Which of 11 crystals that contain aluminium has an elastic constant C44 of 65.0 GPa, within 2.0 GPa? We calculate the elastic constant C44 one candidate at a time with PET-OMAD-S in UPET 0.3.1. Earlier calculations give the volume per atom of each candidate:

| candidate | volume per atom (Å³) |
|---|---|
| Sc5AlN6 (P31m) | 12.6 |
| Al3BAs4 (R3m) | 20.6 |
| AlCdPS (R3m) | 22.2 |
| Ta6AlPt (Pm-3) | 16.9 |
| Al2Cu5Pt (R-3m) | 12.5 |
| AlIn2Sb2P (P3m1) | 29.5 |
| Al2InAs3 (I-4m2) | 24.5 |
| Al3Ga5Sb3As5 (P3m1) | 24.9 |
| Al2Ga5Bi3As4 (R3m) | 26.4 |
| AlIn2BiP2 (P3m1) | 26.9 |
| HfAlAu (half-Heusler) | 20.1 |

Among crystals that contain aluminium, a larger volume per atom has mostly gone with a lower elastic constant C44 in earlier results, and this guides the search.

First, Al3BAs4 is calculated: 35.6 GPa. Too low. A smaller volume per atom is needed, so Ta6AlPt (volume per atom 16.9 Å³) is calculated, giving 65.5 GPa. The search stops here: this is the crystal sought.